I looked for a crystal among 12 films that contain oxygen with an ionisation energy of 6.6 eV within 0.1 eV, calculating one candidate at a time with LDA in Quantum ESPRESSO. The structures used here were relaxed beforehand with PBE. For each candidate, the band gap is known from previous calculations:

| candidate | crystal structure | film | band gap (eV) |
|---|---|---|---|
| NbNO(110) | I4_1md | 7.0 Å | 1.8 |
| ZnO(10-10) | – | 11 Å, Zn at the surface | 0.9 |
| LaYO3(11-20) | P3m1 | 7.6 Å | 2.9 |
| In2O3(0001) | R-3c | 9.8 Å | 1.2 |
| SiO2(110) | I-4 | 12.5 Å | 3.6 |
| Al2CO(100) | Ima2 | 7.9 Å | 0.3 |
| SrCO3(010) | Pnma | 10.3 Å | 3.7 |
| Ga2SiGeO7(010) | Cm | 4.1 Å | 0.5 |
| GaPO4(100) | I-4 | 10.0 Å | 3.0 |
| LiNbO3(11-20) | R3c | 10.4 Å | 3.1 |
| Al2O3(0001) | R-3c | 6.6 Å | 4.8 |
| Cu2O(111) | Pn-3m | 10.0 Å | 0.5 |

For films that contain oxygen, earlier results show a higher ionisation energy mostly in those with a larger band gap. The search follows this. For GaPO4(100), the first candidate, the result is 8.7 eV. That is too high, so the next candidate has a smaller band gap: Ga2SiGeO7(010), at 0.5 eV. It gives 6.5 eV. This is the crystal I was looking for, so the search ends here.